Target: a band gap of 2.7 eV within 0.2 eV. Candidates: 11 crystals of space group P-3m1. Calculations: PBE+D3(BJ), GPAW, one at a time. Structural relaxation was done separately, with PBEsol. Known in advance, the mean atomic mass of every candidate:

| candidate | mean atomic mass (u) |
|---|---|
| Ga2InBi3 | 146.9 |
| BaCa2F6 | 36.8 |
| AlGa2Bi3 | 132.2 |
| Ca2NF | 28.3 |
| Mg2Au3 | 127.9 |
| SrAl2Si2 | 39.6 |
| La2O3 | 65.2 |
| LiSbTe2 | 96.0 |
| Cu3AuSn4 | 107.8 |
| LiGaS2 | 35.2 |
| Sr2MgH6 | 22.8 |

Trend for crystals of space group P-3m1 from earlier results: higher mean atomic mass, mostly smaller band gap. The candidates are chosen accordingly.

The first candidate is Cu3AuSn4. Its band gap: 0.0 eV. Too low, so a crystal with a lower mean atomic mass is next: SrAl2Si2, with mean atomic mass 39.6 u. It gives 0.0 eV. Below the target, so the choice moves to a lower mean atomic mass. Sr2MgH6 (22.8 u) gives 2.7 eV. This meets the target of 2.7 eV, so the search ends with this crystal.